Calculations with PET-MAD-S 1.6 in UPET 0.3.1 were performed for one candidate at a time, in order to identify among 9 crystals that contain zirconium one whose formation energy is -1.359 eV/atom, within 0.060 eV/atom. For each candidate, the volume per atom is known from previous calculations and is shown in the table below.

| candidate | structure | volume per atom (Å³) |
|---|---|---|
| ZrMo2N3 | P-3m1 | 10.6 |
| BaLu2Zr | P-6m2 | 30.7 |
| ZrTaNbN3 | C2/c | 11.3 |
| Zr2CN | Pnma | 12.6 |
| ZrAl2 | cubic Laves | 17.4 |
| Zr2HfTiN4 | Pmm2 | 11.4 |
| YZrHf2 | P-6m2 | 24.6 |
| Zr2SeC | R-3m | 16.6 |
| ZrTi2NbSi8 | Amm2 | 14.9 |

Earlier results for crystals that contain zirconium show that those with a larger volume per atom mostly have a higher formation energy. This relation was used to guide the choice of candidates.

The search was begun with BaLu2Zr, for which 0.200 eV/atom was obtained.

This result is too high, so a candidate with a smaller volume per atom was taken next: Zr2SeC, with a volume per atom of 16.6 Å³. It gave -1.372 eV/atom.

With this, the sought crystal was found after two runs in total.